Screening crystals that contain germanium for a specified density

Which of 15 crystals that contain germanium has a density of 13.36 g/cm³, within 0.20 g/cm³? We calculate the density with TM in VASP, one candidate at a time.

The following table lists the mean atomic mass of each candidate, which is known beforehand.

```
candidate,mean atomic mass (u)
GeSiO3 (cubic perovskite),30
Ti6Si2Ge (P-62m),46
ZnGeSb2 (I-42d),95
TiGe (NiAs type),60
Nb3Ge (Pm-3n),88
TiGeO3 (cubic perovskite),34
SiGe2SnO8 (Immm),35
W2Ge (P-31m),147
ZnGeAs2 (I-42d),72
ZnGeP2 (I-42d),50
Si2GeC (P-4m2),35
GeSnO3 (cubic perovskite),48
CaAg2Ge2 (I4/mmm),80
MoSiGe (F222),66
In2Ge2O7 (C2/m),44
```

For crystals that contain germanium, previous results indicate that mean atomic mass and density mostly rise together, so that a higher mean atomic mass points to a higher density. This serves as a guide in the search.

We begin with Si2GeC, which gives 3.96 g/cm³.

We are below the target and move to W2Ge, whose mean atomic mass of 147 u is higher. This gives 13.35 g/cm³.

The result meets the target of 13.36 g/cm³, so this crystal is the one sought.